Calculations with PET-OMAD-S+D3(BJ) in UPET 0.3.1 are used to find the biaxial strain in the (110) plane at which the volume per atom of BaB6 (Pm-3m) equals 10.283 Å³ to within 0.030 Å³. The available settings are limited to -3.6, -2.4, -1.2 and 0 %, and no runs are possible in between.

The first run, at 0 %, gives 10.711 Å³. Status: the value is too high. It is known that stretching a crystal usually gives it more volume. Setting -1.2 % lies on the side this indicates, and its result is 10.489 Å³. A straight line through the last two runs reaches the target at about -2.3 %. The nearest available setting, -2.4 %, gives 10.276 Å³. This agrees with the target within tolerance, which ends the search.